At which biaxial strain in the (001) plane does the strain normal to the plane of TaNbAl6 (C2/m) reach 0.97 %, within 0.10 %? Calculations with PBE in GPAW 26.7.0 answer this. A run can be set up at -2, -1, +1 and +2 %, but not at any other setting.

The first setting is −2 %, and it gives 1.19 %.

The current result is too high, and a crystal that is stretched in a plane usually gets thinner across it. The search therefore continues with +1 %, which gives −0.55 %.

Between −2 % and +1 % the value passes the target. A run at −1 % in that range gives 0.58 %.

The target of 0.97 % lies between the results for −2 % and −1 %, which are neighbouring settings. Neither result is within the tolerance. The closer one is −2 %, with 1.19 %. A straight line between the two results reaches the target at about −1.6 %.